# Choosing among crystals that contain aluminium to match a set band gap

The aim is to find a crystal among 9 crystals that contain aluminium whose band gap is 1.162 eV, accurate to 0.100 eV. Candidates are run one at a time with TASK in GPAW 26.7.0. Before these calculations, all structures had been relaxed using LDA.

The following table lists the candidates together with their mean atomic mass, known beforehand.

| candidate | mean atomic mass (u) |
|---|---|
| GaAlP2 (Pmc2_1) | 39.7 |
| Al2GaInP4 (Pm) | 45.3 |
| AlGa2InAs4 (Cm) | 72.6 |
| AlIn2SbAs2 (Imm2) | 88.0 |
| GaAlN2 (P3m1) | 31.2 |
| InAlN2 (P3m1) | 42.5 |
| Ca2TaAlO6 (I4/m) | 38.4 |
| Ga3AlN4 (P-43m) | 36.5 |
| AlInP2 (Pmc2_1) | 50.9 |

For crystals that contain aluminium, previous results suggest that the band gap is usually smaller when the mean atomic mass is higher. This steers the search.

1. The first candidate is Ca2TaAlO6, and its band gap comes out as 5.191 eV.
2. The result is too high. Choosing a higher mean atomic mass, we take AlIn2SbAs2, whose mean atomic mass is 88.0 u, and get 1.190 eV.

That makes this the crystal we were after, and the search is complete.